I ask at which biaxial strain in the (001) plane the in-plane stress of LaAlO3 (cubic perovskite) reaches 5.25 GPa, within 0.60 GPa, and answer it with PBE calculations in VASP. Calculations can be done at -2, -1, +1 and +2 % and at no other settings.

At +1 % the result is 3.41 GPa.

With the value too low at this point, I use the fact that more stretching needs more tensile stress. Accordingly I run +2 % next, which gives 6.51 GPa. No available setting meets the target. The neighbouring settings +1 % and +2 % give results on either side of 5.25 GPa, and neither is close enough. I report +2 % as the closest, with 6.51 GPa, and estimate by linear interpolation that the target would be reached at about +1.6 %.